Goal: among 10 crystals that contain tantalum, find one with a maximum zone-centre phonon frequency without LO shift of 890.37 cm⁻¹ within 20.00 cm⁻¹. Each candidate is calculated in turn with MACE-MPA-0 using MACE. For guidance, the known mean atomic mass of each candidate appears in the following table.

| candidate | mean atomic mass (u) |
|---|---|
| Ta2W2CN (P2/m) | 125.93 |
| Ti2TaSiC2 (P3m1) | 54.80 |
| LiTaO3 (R-3c) | 47.18 |
| Ta3NbO8 (Cm) | 63.65 |
| TaVC2 (P-3m1) | 63.98 |
| Ta3Co3SiGe2 (P-6) | 99.22 |
| TaGa (Cmmm) | 125.34 |
| TiTa3O8 (P2/m) | 59.89 |
| ScTaO4 (Cmmm) | 48.32 |
| ScHfTaO6 (P4_2nm) | 55.60 |

Among crystals that contain tantalum, earlier results show that a higher mean atomic mass mostly goes with a lower maximum zone-centre phonon frequency without LO shift, and the choice follows this.

With ScHfTaO6 as the starting point, the result is 797.16 cm⁻¹. With the value too low, LiTaO3 is tried next for its lower mean atomic mass of 47.18 u. Result: 898.55 cm⁻¹. With a result matching 890.37 cm⁻¹, this crystal is the one looked for. It took two runs.